Problem: at which share of W replaced by Fe does the net spin moment per atom of CoNiW2 (Pmmm) reach 0.87 μB, within 0.05 μB? Calculations with LDA in SIESTA 5.4.2 answer this. Only the following settings are available: 25, 50, 75 and 100 %.

To begin, 100 % is tried, giving 1.24 μB. Result of the first run: too high, at an extreme setting. That leaves the settings on one side only. Next: 50 %, which gives 0.46 μB. The straight line through the last two points meets the target near 76 %. Next, then, is 75 %, with 0.88 μB. The search therefore ends here, after three runs, with a result close enough to 0.87 μB.